### A target density among crystals that contain silicon

Among 13 crystals that contain silicon, which one reaches a density of 5.14 g/cm³, within 0.30 g/cm³? We calculate the density with PBE in VASP, candidate by candidate.

For each candidate, the mean atomic mass is already known:

| candidate | structure | mean atomic mass (u) |
|---|---|---|
| ZrHfCo4SiGe3 | Amm2 | 75.14 |
| HfSi5C6 | P3m1 | 32.58 |
| Si4GeC3 | Pm | 27.63 |
| Co3NiSi8 | I4/mmm | 38.35 |
| ZrSiO | P4/nmm | 45.10 |
| CoMoSi2 | P4/mmm | 52.76 |
| HfCoNi2Si4 | Pm | 58.39 |
| Co4IrSi10 | I4/mmm | 47.25 |
| TiW2MoSi8 | P-1 | 61.35 |
| FeRuSi4 | P4/mmm | 44.88 |
| Si21Ge2Sn | Cmm2 | 35.57 |
| Ta2SiN | P4/mmm | 101.00 |
| PdIrSi2 | Pmn2_1 | 88.70 |

The trend holds within crystals that contain silicon. Earlier results link a higher mean atomic mass to a higher density in most cases. So the mean atomic mass guides the choice.

We start with Si21Ge2Sn. The result is 2.64 g/cm³. The last result is too low. So the next candidate has a higher mean atomic mass: HfCoNi2Si4, at 58.39 u. It gives 7.04 g/cm³. The linear estimate from the last two results is a mean atomic mass of about 48.54 u. Among the remaining candidates, Co4IrSi10 is nearest, with 47.25 u. The result is 5.88 g/cm³. Drawing a straight line through the last two results gives about 40.14 u for the mean atomic mass. Of those left, Co3NiSi8 (38.35 u) is nearest: 4.94 g/cm³. That crystal meets the target of 5.14 g/cm³. The search ends after four runs.